At which thickness of a film with (111) faces does the mean nearest-neighbour distance of Li2O (antifluorite) reach 1.9974 Å, within 0.0004 Å? We answer this with rigid-ion Morse calculations in LAMMPS. The settings you can choose from are 5.3, 10.7, 16 and 21.4 Å, and nothing in between can be run.

The first run, at 5.3 Å, gives 1.9887 Å. With 10.7 Å, the next run gives 1.9954 Å. This is the only direction left, because the first run used the last setting at one end of the range and its value was too low. The last step went the right way but not far enough, so we go on to 16 Å. It gives 1.9976 Å. The result is within the tolerance, and the search is finished after three runs.